**Selection from crystals that contain zinc by minimum direct gap**

Among 11 crystals that contain zinc, a crystal with a minimum direct gap of 0.6 eV, within 0.1 eV, was sought. The minimum direct gap was calculated for one candidate at a time with r2SCAN+D3(BJ) in the unnamed code.

Values of the formation energy from earlier calculations are collected below for all candidates.

```
candidate	formation energy (eV/atom)
ZnGa2SiO6 (I4/m)	-1.76
Zn3GaInO6 (R3m)	-1.81
Sc2ZnSiO6 (I4/m)	-2.90
ZnS (R3m)	-1.03
Zn2Al2Se5 (P-3m1)	-0.80
Zn2SiGeSb4 (I-4)	-0.01
Zn2SiGeP4 (I-4)	-0.34
Zn2SiGeAs4 (I-4)	-0.24
Zn4CdTe4Se (Imm2)	-0.58
Zn5CdTe5O (P3m1)	-0.50
Zn2GeSnAs4 (I-4)	-0.23
```

For crystals that contain zinc, earlier results indicate that the minimum direct gap tends to be smaller when the formation energy is higher. This was used to select the next candidate.

The calculation for ZnGa2SiO6, taken first, yields 1.5 eV.

Too high. Moving to a higher formation energy, the next candidate is Zn2Al2Se5 (−0.80 eV/atom), which yields 1.0 eV.

From a straight line through the previous two results, the target corresponds to a formation energy of about −0.03 eV/atom. Zn2SiGeSb4, at −0.01 eV/atom, is nearest among those left. Its result is 0.6 eV.

With this result within the tolerance, the search is complete. It required three runs.